This example searches 10 crystals of space group Pnma that contain oxygen for a minimum direct gap of 2.543 eV, within 0.100 eV. Using VASP 6.6.1 with r2SCAN, we calculate the candidates one by one. The following table lists the candidates together with their mean atomic mass, which is already known.

```
candidate  mean atomic mass (u)
AlPO4                        20
Y2O3                         45
MgSnO3                       38
BaO2                         56
BaGaBO4                      40
GaPO4                        27
MgGeO2                       32
CaCO3                        20
Ba2CdO3                      73
InPO4                        35
```

Earlier results for crystals of space group Pnma that contain oxygen show that those with a higher mean atomic mass mostly have a smaller minimum direct gap, and this guides the choice of candidates.

Our first choice is MgSnO3, and its minimum direct gap turns out to be 3.014 eV. This is above the target. A higher mean atomic mass should help. Y2O3 has a mean atomic mass of 45 u, and its result is 3.298 eV. Here the result for Y2O3 went the wrong way, against what the rule of thumb suggests. The mean atomic mass is therefore not all that counts. We continue with the search. With the result above the target, BaO2 is calculated next, as its mean atomic mass of 56 u is higher. This yields 4.072 eV. BaO2 does not behave as the rule of thumb predicts, since its result moved away from the target. So other factors besides the mean atomic mass play a part, and the search continues. To bring the value down, the next candidate should have a higher mean atomic mass. The choice is Ba2CdO3, at 73 u, which gives 2.610 eV. With this result the search ends: this crystal is the one that was looked for.